This section searches 8 crystals that contain hydrogen for a transverse speed of sound of 2.775 km/s, within 0.090 km/s. Each candidate is calculated in turn with MACE-MPA-0+D3(BJ) in MACE.

The candidates and their known mean atomic mass are listed below.

```
candidate       structure  mean atomic mass (u)
Na2GaH4ClO4        P4/nmm                 18.27
Na2ScH4ClO4        P4/nmm                 16.20
NaCa2LiSi2H2O8         P1                 18.52
NaTeHO4            P2_1/c                 30.80
Na2InH4ClO4        P4/nmm                 22.02
AgH              wurtzite                 54.44
Li2PtH4            I4/mmm                 30.43
CaLiSiHO4            P2_1                 17.51
```

The choice of candidates is guided by earlier results. For crystals that contain hydrogen, those with a higher mean atomic mass mostly have a lower transverse speed of sound.

CaLiSiHO4 is calculated first. It gives 4.390 km/s. The target is lower than this. A higher mean atomic mass is needed. NaTeHO4, with 30.80 u, yields 1.756 km/s. A straight line through the last two results puts the target at a mean atomic mass of about 25.66 u. Among the remaining candidates, Na2InH4ClO4 comes nearest, at 22.02 u. It gives 1.987 km/s. The result is too low. So the search turns to a lower mean atomic mass. The choice is Na2GaH4ClO4, at 18.27 u. Its result is 2.315 km/s. The mean atomic mass of the wanted crystal is expected between 17.51 u and 18.27 u. This follows from the results so far and the rule used in the search. No untried candidate falls between these values. The search closes after four runs. The nearest result is that of Na2GaH4ClO4, at 2.315 km/s.